**Setting the band gap of SiO2 (Pna2_1) by strain along [001] under uniaxial stress**

Objective: find the strain along [001] under uniaxial stress at which the band gap of SiO2 (Pna2_1) reaches 5.575 eV, within 0.007 eV. Method: PBE calculations in Quantum ESPRESSO. Calculations can be carried out for -3, -1.5, 0, +1.5 and +3 % only, and at no other setting.

Run 1 at 0 %: 5.634 eV. The value is too high, and the direction of change is not yet known. A second run at -1.5 % gives 5.646 eV. The last step went in the wrong direction. The next run is at +1.5 %, on the other side. It gives 5.580 eV. This is within tolerance of the target, and the search ends.

The following table records each run described above, in the order performed.

```
strain (%)  band gap (eV)
0                   5.634
-1.5                5.646
1.5                 5.580
```